The aim was to identify, among 12 crystals of two elements, a crystal whose density is 2.921 g/cm³ to within 0.200 g/cm³, with each candidate calculated in turn by MACE-MPA-0+D3(BJ) in MACE.

The mean atomic mass of each candidate, which was already known, is listed in the following table.

| candidate | mean atomic mass (u) |
|---|---|
| AlSb (wurtzite) | 74 |
| GeN2 (Pa-3) | 34 |
| HfC (P6_3mc) | 95 |
| PbI2 (P3m1) | 154 |
| HgCl (I4/mmm) | 118 |
| YF3 (Immm) | 36 |
| Sb2O3 (Fd-3m) | 58 |
| Al4C3 (R-3m) | 21 |
| ZnSe2 (Pa-3) | 74 |
| SrSe (rock salt) | 83 |
| LiCl (rock salt) | 21 |
| Si3N4 (I-43d) | 20 |

For crystals of two elements, earlier results indicate that the density is mostly higher where the mean atomic mass is higher. We use this to guide the choice. For the first candidate, GeN2, the calculation gives 6.355 g/cm³. With the result above the target, we turned to Al4C3, whose mean atomic mass of 21 u is lower, and found 2.998 g/cm³. This crystal is therefore the one that was looked for, and the search ends after two runs.